The pressure is sought at which the density of Zr2TiVS8 (P-3m1) reaches 4.009 g/cm³, within 0.020 g/cm³. This is answered by calculations with rev-vdW-DF2 in VASP 6.6.1. Calculations can be carried out at 0, 1, 2 and 4 GPa, and at no other settings.

A first run at 0 GPa gives 3.693 g/cm³. The present value is too low. The side to search is set by a known relation: pressure raises the density. Accordingly 2 GPa is used. It yields 3.876 g/cm³.

The last two runs are joined by a straight line. It meets the target at about 3.5 GPa. At 4 GPa, the nearest setting, 4.019 g/cm³ is found. The tolerance is met, so no further runs are needed.